Which of 9 crystals that contain calcium has a Drude plasma energy of 6.11 eV, within 0.10 eV, is settled here by calculating the candidates one after another with PBEsol in VASP.

Listed in the following table is the Fermi velocity of each candidate, as obtained in earlier calculations.

```
candidate  structure  mean Fermi velocity (×10⁵ m/s)
CaGe2           R-3m                           4.577
CaSi2      CdI2 type                           6.477
CaSi2       fluorite                           6.144
Ca2LiAl      Heusler                           3.487
Ca2N            R-3m                           4.570
CaPtO2          R-3m                           1.774
CaSi            Cmcm                           3.732
CaCd       CsCl type                           7.032
CaCuO2        P4/mmm                           6.715
```

The choice of the next candidate draws on earlier results for crystals that contain calcium: there, a higher Fermi velocity mostly accompanies a higher Drude plasma energy. Starting with Ca2N, the calculation gives 2.68 eV. Since the value is too low, a crystal with a higher Fermi velocity is chosen next. This is CaCd, with 7.032 ×10⁵ m/s, and it gives 6.14 eV. With this result inside the tolerance, the search among crystals ends after two runs.